Calculations with PBEsol in VASP are used to establish the biaxial strain in the (100) plane that gives GeSiC2 (P-4m2) a density of 4.747 g/cm³, to within 0.020 g/cm³. No settings other than -2, -1, 0, +1 and +2 % are available for runs.

At −2 %, a value of 4.825 g/cm³ is obtained. A value that is too high has been obtained up to this point. Given that stretching a crystal usually lowers its density, the next run is made at −1 %. The result is 4.746 g/cm³.

The tolerance is met, and no further runs are needed. In all, two runs were made. Interpolation between the calculated points places exactly 4.747 g/cm³ at roughly −1.01 %.